We search 8 point defects in crystals that contain tungsten for a substitution energy of 0.79 eV, within 0.08 eV, calculating one candidate at a time with r2SCAN+rVV10 in VASP. Earlier calculations give the change in volume per atom for every candidate, as shown in the following table.

\begin{tabular}{lrrr}
\hline
candidate & crystal structure & defect & change in volume (\%) \\
\hline
WMoSi3Ge & P4mm & Sn-doped, cell of 24 atoms & 2.9 \\
NbWTe3S & P3m1 & Sb-doped, cell of 24 atoms & -1.1 \\
W2Te2SeS & P3m1 & Cl-doped, cell of 24 atoms & -1.7 \\
TaWSe4 & P-6m2 & Mo-doped, cell of 24 atoms & 0.1 \\
TaW3Te4Se4 & P3m1 & Sb-doped, cell of 36 atoms & -0.4 \\
NbWTe2S2 & P-6m2 & In-doped, cell of 24 atoms & 4.8 \\
WMoTeSe3 & Cm & Sb-doped, cell of 24 atoms & 0.8 \\
WMo3Te7Se & P3m1 & Cr-doped, cell of 48 atoms & -0.3 \\
\hline
\end{tabular}

Earlier results for point defects in crystals that contain tungsten show that those with a larger change in volume per atom mostly have a higher substitution energy. This trend guides the choice of candidates. Starting with Sb-doped TaW3Te4Se4, the result is 1.26 eV. The result exceeds the target. The next candidate therefore has a smaller change in volume per atom: Sb-doped NbWTe3S (-1.1 %), which gives 0.83 eV. This result lies within the tolerance, so this crystal is the one looked for.